I looked for the share of N replaced by C at which the formation energy of Ta3Nb4VN8 (Cm) comes to -0.7155 eV/atom, within 0.0600 eV/atom, using r2SCAN in VASP 6.6.1. Runs are possible only at 0, 25, 62.5, 75 and 100 %.

The first setting is 100 %. The result is -0.2500 eV/atom.

With the first run at the limit of the range giving a value that was too high, every remaining setting lies on one side of it. Next in line was 62.5 %, which gave -0.6772 eV/atom. That is close enough to -0.7155 eV/atom, so no further runs are needed.